# Adjusting the pressure to set the density of Pd2Ru3Si3Ge2 (Cmmm)

To determine at which pressure the density of Pd2Ru3Si3Ge2 (Cmmm) comes to 9.185 g/cm³ (within 0.010 g/cm³), we performed a series of MACE-MPA-0 calculations with MACE. Runs can be carried out only at 0, 1.5, 3 and 4.5 GPa, with no intermediate settings.

The first run, at 0 GPa, gives 9.051 g/cm³. So far the value is too low. It is known that pressure raises the density, and the search therefore continues with 3 GPa, for which we obtain 9.183 g/cm³. The result lies close enough to 9.185 g/cm³ to fall within the tolerance, and no further runs are needed.